**Target minimum direct gap for SiGeN2O (P2_1): search over the thickness of a film with (100) faces**

At which thickness of a film with (100) faces does the minimum direct gap of SiGeN2O (P2_1) reach 2.958 eV, within 0.010 eV? We answer this with PBEsol calculations in GPAW. The available settings are 4.8, 9.6, 14.4 and 19.2 Å. No other settings can be run.

The search begins at 14.4 Å, which gives 3.059 eV.

The value is too high, and the direction is not yet known. A run at 4.8 Å gives 2.802 eV.

The target lies between the results at 4.8 Å and 14.4 Å. The next run is at 9.6 Å, between the two. It gives 2.965 eV.

The target is met within the tolerance, and the search is complete.